The task is to find the pressure at which the mean nearest-neighbour distance of ZrSe2 (CdI2 type) reaches 2.6644 Å, to within 0.0020 Å. Calculations with PBE+D3(BJ) in VASP 6.6.1 are used to answer it. Runs are limited to 0, 1.5, 3 and 4.5 GPa, and no intermediate settings are available.

The initial run was made at 0 GPa and gave 2.6860 Å. The value so far is too high. Since pressure usually brings the atoms closer together, the next setting is 1.5 GPa, on the side this indicates. It gives 2.6749 Å.

Drawing a straight line through the two most recent results puts the target near 2.9 GPa. At 3 GPa, the closest available setting, the result is 2.6647 Å. The result is within tolerance of the target of 2.6644 Å, and the search closes here.